### Tuning the minimum direct gap of BaSrHf2O6 (Imm2) by pressure

To find the pressure giving BaSrHf2O6 (Imm2) a minimum direct gap of 4.094 eV (tolerance 0.006 eV), a series of PBEsol calculations was run in Quantum ESPRESSO. Permitted settings for the runs: 0, 5, 10 and 20 GPa.

The first run, at 0 GPa, gives 4.037 eV. Run 1 was made at an extreme setting. Its result falls short of the target, which leaves the settings on one side as the only candidates. 5 GPa follows and yields 4.096 eV. The deviation from the target is within the tolerance, which ends the search.